I look among 9 crystals of the NiAs type for one with a lattice parameter a of 3.930 Å within 0.050 Å, calculating each candidate in turn with PBE+rVV10L in VASP 6.6.1.

Each candidate's mean atomic mass is known beforehand and appears below.

```
candidate	mean atomic mass (u)
NbN	53.46
ZrN	52.62
PdSb	114.09
AgAu	152.42
AuSn	157.84
BN	12.41
InSe	96.90
TaN	97.48
SbSe	100.37
```

I chose candidates with this in mind: among crystals of the NiAs type, earlier results show that the lattice parameter a is mostly larger where the mean atomic mass is higher. The first candidate is AuSn, with a lattice parameter a of 4.377 Å. Too high, so next comes PdSb with a lower mean atomic mass of 114.09 u, giving 4.124 Å. From a straight line through the last two points, the target should lie at a mean atomic mass of about 80.54 u. Among the remaining crystals, InSe at 96.90 u is closest. It gives 4.031 Å. Since the value is above the target, I choose NbN, whose mean atomic mass is lower at 53.46 u. Its result is 2.994 Å. I am ending the search without a match. From the results so far and the rule that guided the search, the crystal I want should have a mean atomic mass between 53.46 u and 96.90 u, but none of the untried candidates falls in that range. The closest result was that of InSe, at 4.031 Å.